Worked example: which strain along [1-100] under uniaxial stress yields the wanted maximum zone-centre phonon frequency without LO shift for ScB2 (P6/mmm)

We want the strain along [1-100] under uniaxial stress at which ScB2 (P6/mmm) has a maximum zone-centre phonon frequency without LO shift of 785 cm⁻¹. A deviation of up to 2 cm⁻¹ is acceptable. The calculations use PBE in SIESTA 5.4.2. Runs are possible only at the settings -1.5, -1, -0.5 and 0 %.

Step 1: run at 0 %. The value is 769 cm⁻¹. A first result below the target at the outermost setting leaves only one direction open. The search therefore turns to −1 % and finds 800 cm⁻¹. The linear estimate is −0.52 %. Of the available settings, −0.5 % is nearest. It yields 785 cm⁻¹. The result agrees with the target 785 cm⁻¹ within the tolerance. We stop after three runs.